**Volume per atom of ZrNbPb2O6 (P4/mmm) as a function of strain along [100] under uniaxial stress, and where it meets the target**

The task was to find, by calculation with PBEsol in VASP, the strain along [100] under uniaxial stress at which ZrNbPb2O6 (P4/mmm) has a volume per atom of 13.73 Å³ within 0.01 Å³. Keep in mind that we can run it at -2.4, -1.2, 0, +1.2 and +2.4 %, and at no other setting.

The first setting tried was 0 %, and it gave 13.70 Å³.

The value so far is too low. Since stretching a crystal usually gives it more volume, the next setting belongs on the side that corrects this, so I tried +1.2 %, which gives 13.72 Å³. That meets the target within the tolerance, so there was no need to go further. In all, the search used two runs.